Among 8 crystals of space group P1, one is sought whose band gap lies within 0.09 eV of 0.94 eV. The band gap is obtained candidate by candidate from PBEsol calculations in VASP 6.6.1. The table below lists the volume per atom for each candidate, taken from earlier calculations.

| candidate | volume per atom (Å³) |
|---|---|
| ZrNb2Si3O12 | 15.8 |
| Zn2Pb2SbAsP2 | 26.2 |
| Si4Ge4SnPb3 | 26.0 |
| Zn2Ag4Si2S5O3 | 17.3 |
| Al2Ga2AsPN2 | 15.8 |
| LuScSiGeO7 | 12.4 |
| Al3Ga2InN6 | 11.5 |
| ZrGe2S2O4 | 17.3 |

In earlier results for crystals of space group P1, those with a larger volume per atom have mostly shown a smaller band gap. The search makes use of this.

Zn2Pb2SbAsP2 is taken first. Its band gap is 0.00 eV. The value lies below the target, so Zn2Ag4Si2S5O3, whose volume per atom of 17.3 Å³ is smaller, is calculated next, giving 0.93 eV. With the target of 0.94 eV met within the tolerance, the search ends here, after two runs, with this crystal.